This part searches for a value of the biaxial strain in the (001) plane that brings the density of TiNbSi4 (Pmma) to 4.85 g/cm³. Results within 0.02 g/cm³ count as a match. The method is r2SCAN, and the program is VASP 6.6.1. Results can be computed for -4.5, -3, -1.5 and 0 %, but not for any other setting.

The search begins at 0 %. Here the result is 4.82 g/cm³.

So far the result is too low. Since stretching a crystal usually lowers its density, the next setting should be −1.5 %. The run with −1.5 % gives 4.91 g/cm³.

The target of 4.85 g/cm³ cannot be met with the available settings. It lies between the results of the neighbours −1.5 % and 0 %. Both results are outside the tolerance. The nearest is 0 %, at 4.82 g/cm³. The target would be reached at about −0.5 % on a straight line between them.